# Finding the pressure that gives CaMg2As2 (P-3m1) a target c-axis lattice thermal conductivity at 300 K

We look for the pressure at which CaMg2As2 (P-3m1) has a c-axis lattice thermal conductivity at 300 K of 8.3 W/(m K), within 0.1 W/(m K), using PBEsol calculations in VASP. Calculations are available only at the following settings: 0, 1, 2, 3 and 4 GPa.

The search begins at 2 GPa, with a result of 6.8 W/(m K). The result falls short of the target. A second run at 3 GPa, needed to find the direction, yields 7.5 W/(m K). From the last two runs, a linear estimate gives about 4.1 GPa. The closest available setting, 4 GPa, yields 8.2 W/(m K). The result is close enough to the target of 8.3 W/(m K), and the search stops here.